## Searching among films with (11-20) faces for a target electron affinity

We want a crystal with an electron affinity of 3.13 eV, within 0.06 eV, from a list of 12 films with (11-20) faces. Method: PBE, program: GPAW with local orbitals, one candidate per run. The structures used here were relaxed with PBEsol first.

The table below gives the band gap of each candidate, taken from earlier calculations.

| candidate | crystal structure | film | band gap (eV) |
|---|---|---|---|
| Si2Ge3Sn(11-20) | P3m1 | 8.1 Å, H-capped | 1.27 |
| LiTaO3(11-20) | R3c | 5.1 Å | 3.79 |
| Ga2SbAs(11-20) | R3m | 4.2 Å | 1.32 |
| In3SbAs2(11-20) | P3m1 | 4.4 Å | 1.44 |
| In2SbP(11-20) | P3m1 | 8.7 Å | 1.16 |
| Cd2AsI(11-20) | R3m | 4.5 Å | 2.24 |
| LiAgCl2(11-20) | R-3m | 3.7 Å | 3.99 |
| Al2GaP3(11-20) | P3m1 | 3.9 Å | 2.15 |
| Si(11-20) | P6_3/mmc | 3.8 Å, H-capped | 3.29 |
| Na2YBiS4(11-20) | – | 8 Å, Y at the surface | 2.72 |
| NaBiSe2(11-20) | R3m | 9.8 Å | 1.36 |
| Cd2TeSe(11-20) | P3m1 | 6.7 Å | 1.80 |

The choice is guided by earlier results for films with (11-20) faces, where a larger band gap mostly came with a smaller electron affinity.

First candidate: Si(11-20), with an electron affinity of 2.30 eV.

Below target. Next is In3SbAs2(11-20), with a smaller band gap (1.44 eV). Result: 3.40 eV.

A straight line through the last two results puts the target at a band gap of about 1.89 eV. Of those left, Cd2TeSe(11-20) (1.80 eV) is closest, and it gives 3.77 eV.

Not what the rule of thumb predicted: Cd2TeSe(11-20) is further off. Band gap isn't everything here. On to the next. Since the value exceeds the target, the next candidate is Cd2AsI(11-20), whose band gap is larger at 2.24 eV. Its result is 3.16 eV.

That settles it: this is the crystal we were looking for.